At which share of Ge replaced by Si does the lattice parameter c of NiGe (Pnma) reach 5.8009 Å, within 0.0100 Å? This section answers the question with PBE calculations in VASP. The set of allowed settings is limited to 0, 25, 50, 75 and 100 %.

We start at 50 %. This gives 5.7551 Å. The value is below the target. With only one run, the direction is not yet known, so we try 25 % next, which gives 5.8048 Å.

Since this is close enough to 5.8009 Å, the search is complete. An interpolation between the runs places the exact value of 5.8009 Å near 27.0 %.